The candidates are 11 crystals that contain germanium. The goal is a formation energy of -2.401 eV/atom, within 0.100 eV/atom. Each candidate is calculated separately with PBEsol in GPAW. Earlier calculations give the volume per atom for every candidate. They are listed below.

```
candidate           volume per atom (Å³)
Ge3Sn2Pb7 (P3m1)                   34.69
Ca3GeN (Pm-3m)                     21.67
CoNi3SiGe3 (Pm)                    12.70
LaPt2GePb (Pmm2)                   21.44
ScAgGe2O6 (R-3)                    13.37
ZrSi2GeO8 (P2/m)                    9.47
Si3Ge5Sn2 (C2)                     23.91
Cd2SiGeO6 (P2_1/c)                  9.79
Nb2GeC (P6_3/mmc)                  14.02
GePbSeS (Pmn2_1)                   23.88
Ti3AlGe (Pm-3m)                    19.77
```

In earlier results for crystals that contain germanium, the volume per atom and the formation energy mostly rise together. Candidates with a larger volume per atom are therefore expected to have a higher formation energy. This guides the choice.

The first candidate is GePbSeS. Its formation energy comes out as -0.384 eV/atom. The result lies above the target. The search moves to a smaller volume per atom. The next candidate is ZrSi2GeO8, with 9.47 Å³. It yields -2.558 eV/atom. A straight line through the last two results puts the target at a volume per atom of about 10.51 Å³. Among the remaining candidates, Cd2SiGeO6 comes nearest, at 9.79 Å³. It gives -1.700 eV/atom. The interval for the wanted volume per atom is now bounded by 9.47 Å³ and 9.79 Å³. This interval follows from the results so far and the search rule. No untried candidate lies inside it, so the search ends here. In total, three runs were made. The nearest value came from ZrSi2GeO8, at -2.558 eV/atom.